## Selecting among crystals of three elements by volume per atom

Out of 10 crystals of three elements, one with a volume per atom of 11.664 Å³ is wanted, within 0.500 Å³. The volume per atom of each candidate is calculated separately, with LDA in VASP.

The following table gives the mean atomic mass of every candidate. These values are known beforehand.

```
candidate	structure	mean atomic mass (u)
Mg2PbO4	spinel	45.7
CdAuSb	P4/nmm	143.7
HfWC2	R-3m	96.6
Na3ClO	Pm-3m	24.1
NbRuO4	Cmmm	43.0
Y4As2O3	P-6m2	61.5
NbAlO4	P-4m2	30.6
MgCdGe	half-Heusler	69.8
AgBiTe2	R3m	143.0
Ge2Sb2S5	Cm	61.0
```

In earlier results for crystals of three elements, the mean atomic mass and the volume per atom mostly rise together, so that a higher mean atomic mass tends to mean a larger volume per atom. The candidates are picked with this in mind.

The first candidate is Ge2Sb2S5, and its volume per atom comes out at 21.929 Å³. This is too high, so the next candidate has a lower mean atomic mass: NbAlO4, whose mean atomic mass is 30.6 u. It gives 9.638 Å³. A linear estimate puts the target at a mean atomic mass of about 35.6 u. Of the remaining crystals, NbRuO4 comes closest with 43.0 u, and its calculation gives 10.811 Å³. A straight line through the last two results puts the target at a mean atomic mass of about 52.0 u. Of the candidates left, Mg2PbO4 comes nearest, at 45.7 u, and it gives 11.567 Å³. This crystal meets the requirement, and the search ends here.